Finding the biaxial strain in the (001) plane at which W3MoTe2S6 (Pm) has the desired density

The aim is to find the biaxial strain in the (001) plane at which the density of W3MoTe2S6 (Pm) comes to 7.484 g/cm³, within 0.010 g/cm³. Calculations with r2SCAN+D3(BJ) in VASP are used for this. Runs may be made at -0.75, 0, +0.75 and +1.5 %. No other settings are possible.

The search begins at +1.5 %, with a result of 7.403 g/cm³. As stretching a crystal usually lowers its density, and the present result is too low, the setting 0 % lies on the appropriate side. Its run gives 7.579 g/cm³. By a linear estimate from the last two runs, the target lies near +0.81 %. The closest available setting, +0.75 %, gives 7.490 g/cm³. The result lies within the tolerance of the target value, so the search is complete after three runs.